The question is at which pressure the exciton binding energy of CS2 (Cmce) reaches 1.3 eV, to within 0.1 eV. We answer it by calculation with HSE06+BSE in VASP 6.6.1. The crystal structures were relaxed beforehand with HSE06+D3. It is worth stating the constraint explicitly: the only settings available for runs are 0, 1.5, 3 and 6 GPa.

Starting at 0 GPa, we find 3.0 eV. With the first run at one end of the range and its value too high, there is only one direction left to search. 3 GPa comes next and yields 1.3 eV. The result is close enough to the target of 1.3 eV, and no further runs are needed.